We look for the strain along [001] under uniaxial stress at which AlB2AsP2 (I-4m2) has a lattice thermal conductivity at 300 K of 107.1 W/(m K). A deviation of up to 0.3 W/(m K) is accepted. Each run is a PET-OMAD-S calculation with UPET 0.3.1. Runs can be done at 0, +0.5, +1 and +1.5 % and nowhere else. Any answer has to come from one of these settings.

Starting point: 0 %. This gives 108.2 W/(m K).

The opening run used one end of the settings. Its value is above what we want. Only the settings on one side can help now. With +0.5 %, the result is 107.2 W/(m K). This value is close enough to the target of 107.1 W/(m K). The search took two runs.